Searching sodium vacancies for a target defect formation energy

To find a crystal among 17 sodium vacancies with a defect formation energy of 2.765 eV to within 0.200 eV, sequential PBE calculations were carried out in VASP 6.6.1. Values of the outward shift of the neighbours from earlier calculations were available for all candidates and are given below.

| candidate | crystal structure | defect | mean outward shift of neighbours (Å) |
|---|---|---|---|
| Na5LiF6 | P-3m1 | Na vacancy (site 3 of 3), cell of 35 atoms | 0.15 |
| NaCd3 | Fm-3m | Na vacancy, cell of 31 atoms | -0.32 |
| Na3VH6O7 | R3 | Na vacancy, cell of 33 atoms | 0.14 |
| Na2PtC2 | P-3m1 | Na vacancy, cell of 29 atoms | 0.10 |
| Na2MnZnSb2 | P-4m2 | Na vacancy, cell of 23 atoms | -0.01 |
| Na3ICl2 | P-3m1 | Na vacancy (next to 6 Cl), cell of 23 atoms | 0.12 |
| NaFeN | Cmc2_1 | Na vacancy, −1% biaxial strain in the (10-10) plane, cell of 23 atoms | 0.02 |
| NaH | I4/mmm | Na vacancy, +1% biaxial strain in the (001) plane, cell of 31 atoms | 0.17 |
| NaCNO | R3m | Na vacancy, cell of 31 atoms | 0.21 |
| NaInO2 | R-3m | Na vacancy, +2.4% biaxial strain in the (0001) plane, cell of 27 atoms | 0.09 |
| NaTlO2 | R-3m | Na vacancy, cell of 27 atoms | 0.12 |
| NaBiTeSe | R3m | Na vacancy, cell of 27 atoms | 0.04 |
| NaBiS2 | R-3m | Na vacancy, cell of 27 atoms | 0.09 |
| NaS2 | I-42d | Na vacancy (6-fold site), cell of 23 atoms | 0.10 |
| NaScO2 | R-3m | Na vacancy, cell of 27 atoms | 0.07 |
| NaPt2 | cubic Laves | Na vacancy, cell of 23 atoms | -0.03 |
| KNaNbSbO6 | F-43m | Na vacancy, cell of 39 atoms | 0.05 |

The selection relied on a trend observed earlier for sodium vacancies: where the outward shift of the neighbours was larger, the defect formation energy was mostly higher as well.

First, 1.340 eV was obtained for the Na vacancy in Na2MnZnSb2. To raise the result, we selected the Na vacancy in Na2PtC2, whose outward shift of the neighbours of 0.10 Å was larger, and obtained 1.951 eV. The result fell short of the target, so a candidate with a larger outward shift of the neighbours was calculated next. For the Na vacancy in NaH, with 0.17 Å, the result was 2.626 eV. The search among crystals ended here, as this candidate matched the target within the tolerance.